### Searching crystals of two elements for a wanted density of states near the Fermi level

We looked for a crystal among 11 crystals of two elements whose density of states near the Fermi level is 1.107 states/eV per atom, with a tolerance of 0.040 states/eV per atom. Each candidate was calculated in turn with PBE in PySCF 2.15.1. The structures we used were relaxed beforehand with a different method, r2SCAN. The known mean atomic mass values of the candidates are these:

```
candidate,mean atomic mass (u)
PdSb (NiAs type),114.09
SiSn (rock salt),73.40
GaIn3 (Cmmm),103.55
La2In (P6_3/mmc),130.88
Pt3Sn (Cu3Au type),175.99
AlNi (CsCl type),42.84
Si3C (P3m1),24.07
SiGe2 (I4/mmm),57.78
HfRu3 (Cu3Au type),120.42
SiC (Pmm2),20.05
PtRu9 (P-6m2),110.47
```

Previous results for crystals of two elements suggest that the mean atomic mass and the density of states near the Fermi level tend to rise together: a higher mean atomic mass mostly means a higher density of states near the Fermi level. We let this guide our choice.

First we calculated SiSn: 0.519 states/eV per atom. That falls short of the target. Moving to a higher mean atomic mass, we tried La2In at 130.88 u, which gives 1.605 states/eV per atom. A straight line through the last two results puts the target at a mean atomic mass of about 104.52 u. Of the candidates left, GaIn3 comes nearest (103.55 u), and it gives 0.401 states/eV per atom. A linear estimate based on the last two results gives a mean atomic mass of about 119.58 u. Of the remaining crystals, HfRu3 is closest at 120.42 u, and its result is 1.105 states/eV per atom. So this is the crystal we were looking for.